### Sifting through crystals of four elements for a given minimum direct gap

Calculations with PBEsol in Quantum ESPRESSO are made one candidate at a time, to find which of 10 crystals of four elements has a minimum direct gap of 0.82 eV, within 0.10 eV.

For every candidate, the formation energy is known from previous calculations:

| candidate | formation energy (eV/atom) |
|---|---|
| YSc2InN4 (I-4m2) | -1.4244 |
| Ba3Ti2PbO9 (Cmmm) | -2.7216 |
| Ba2ZrTiO6 (Fm-3m) | -3.2979 |
| SrCaTi2O6 (P4mm) | -3.2401 |
| Sr2CN2Cl2 (C2/m) | -1.6595 |
| MgSc2ZrO6 (P2_1/c) | -3.3501 |
| Li2SbPO6 (R-3) | -1.8304 |
| Cs2InAgCl6 (Fm-3m) | -1.4567 |
| SrHf2PbO6 (Amm2) | -3.0560 |
| AlGa4As4P (Imm2) | -0.3558 |

A useful pattern holds for crystals of four elements in earlier results: a higher formation energy mostly comes with a smaller minimum direct gap.

The first candidate is SrCaTi2O6, and its minimum direct gap comes out as 2.43 eV. Since the value is above the target, Li2SbPO6 follows, its formation energy of -1.8304 eV/atom being higher. It returns 2.39 eV. Too high, then. Next is YSc2InN4, whose formation energy of -1.4244 eV/atom is higher, and it yields 0.69 eV. The last two points suggest, along a straight line, a formation energy near -1.4554 eV/atom. Among those left, Cs2InAgCl6 is closest at -1.4567 eV/atom, and its result is 0.79 eV. This is the crystal the search was looking for, found after four runs.